### Screening crystals that contain phosphorus by refractive index

This search uses r2SCAN in the unnamed code to calculate the refractive index of 13 crystals that contain phosphorus, one at a time, until one comes to 1.685 within 0.060. From previous calculations, the minimum direct gap of every candidate is known. The table lists them.

```
candidate,structure,minimum direct gap (eV)
BPO4,I-4,8.5
Al3As2P,Imm2,2.0
MgCdSn2P4,I-4,1.3
Ga3As2P,I-4m2,1.4
Al3As2P,I-4m2,2.2
CsPH2O4,P2_1,6.1
Li2PNO2,Cmc2_1,6.6
InPS4,I-4,2.9
Na2CuPS4,I-4,2.5
Al4GaAsP4,R3m,2.3
AlGa5P6,C222,1.9
Ga2InP3,I-4m2,1.6
Ga6AsP5,P3m1,1.4
```

Previous results for crystals that contain phosphorus point to a simple pattern. Where the minimum direct gap is larger, the refractive index is mostly lower, and the search follows that. For the first candidate, Al4GaAsP4, the calculated refractive index is 2.811. Too high, so the next pick has a larger minimum direct gap. That is Li2PNO2, at 6.6 eV, and it comes out at 1.689. This crystal meets the target, so the search is done.